For Mg4ZnPd (C2/m), the volume per atom should reach 18.695 Å³, within 0.006 Å³. The strain along [010] under uniaxial stress needed is found with PBE in GPAW 26.7.0. Calculations are available only at -1, -0.5, 0, +0.5 and +1 %.

At 0 %, the first run gives 18.674 Å³. The value so far is too low. Since stretching a crystal usually gives it more volume, the next setting is +1 %, which gives 18.729 Å³. The last two runs, joined by a straight line, point to about +0.38 %. At +0.5 %, the nearest available setting, the value is 18.699 Å³. The result is within the tolerance, and no further run is needed.